**Finding the biaxial strain in the (010) plane at which VMoC2 (Pmma) reaches a chosen volume per atom**

Using UPET 0.3.1 with PET-MAD-S 1.6, several runs were made to find the biaxial strain in the (010) plane at which VMoC2 (Pmma) has a volume per atom of 9.98 Å³, allowing a difference of 0.01 Å³. It should be kept in mind that runs are possible only at 0, +0.5, +1 and +1.5 %.

Starting at 0 %, the calculated value is 9.91 Å³. Because stretching a crystal usually gives it more volume, and the value at this point is too low, it makes sense to move to +0.5 %. This run gave 9.98 Å³. Since this lies within the tolerance, no further runs are needed.